The task is to pick out, from 10 crystals of three elements, a crystal whose band gap is 2.356 eV within 0.200 eV. Candidates are run one after another with GLLB-SC in GPAW. All crystal structures had first been relaxed with PBE.

Candidates with their known mean atomic mass:

| candidate | structure | mean atomic mass (u) |
|---|---|---|
| CsTlBr3 | Fm-3m | 115.40 |
| Ge2TeSe | R-3m | 87.96 |
| GaBP2 | P3m1 | 35.62 |
| Mg3ZnTe4 | P-43m | 81.09 |
| Zn2CdO3 | Cm | 48.53 |
| TiSnO4 | Pnc2 | 38.43 |
| CaTiO3 | Amm2 | 27.19 |
| Al5InAs6 | Cm | 58.27 |
| GaInO3 | P6_3/mmc | 46.51 |
| MgZrF6 | Fm-3m | 28.69 |

Past results for crystals of three elements: where the mean atomic mass is higher, the band gap is mostly smaller. Choosing candidates on that basis.

1. Began with GaInO3 and got 3.215 eV.
2. That is above the target. Moved to a higher mean atomic mass with Al5InAs6, at 58.27 u. Result: 2.229 eV.

This is the crystal sought (target 2.356 eV). Search stopped after two runs.